One candidate at a time, the formation energy of 8 crystals that contain vanadium is calculated with PBEsol in VASP until one comes to −1.459 eV/atom, within 0.090 eV/atom.

From earlier calculations, the mean nearest-neighbour distance values are as follows.

<table>
<tr><th>candidate</th><th>structure</th><th>mean nearest-neighbour distance (Å)</th></tr>
<tr><td>VCo4Ni5</td><td>P4/mmm</td><td>2.42</td></tr>
<tr><td>TaVAl2O8</td><td>P2</td><td>1.85</td></tr>
<tr><td>TaVMoP3</td><td>P3m1</td><td>2.42</td></tr>
<tr><td>VSeO</td><td>Cmmm</td><td>2.10</td></tr>
<tr><td>ScVSiGe</td><td>Pmc2_1</td><td>2.51</td></tr>
<tr><td>NbVCr2O8</td><td>Pmmm</td><td>1.93</td></tr>
<tr><td>VWN2</td><td>Pmm2</td><td>2.11</td></tr>
<tr><td>VWGe4</td><td>C2/m</td><td>2.65</td></tr>
</table>

For crystals that contain vanadium, previous results link a larger mean nearest-neighbour distance to a higher formation energy in most cases, which informs the next choice.

The search starts with TaVMoP3, which gives −0.881 eV/atom. The result exceeds the target. Next is a crystal with a smaller mean nearest-neighbour distance, VWN2 (2.11 Å), which gives −0.914 eV/atom. The value is above the target, so NbVCr2O8 comes next. Its mean nearest-neighbour distance, 1.93 Å, is smaller, and its result is −2.318 eV/atom. A linear estimate from the last two results gives a mean nearest-neighbour distance of about 2.04 Å. The closest remaining candidate is VSeO (2.10 Å), which yields −1.447 eV/atom. This is the crystal that was looked for, after four runs.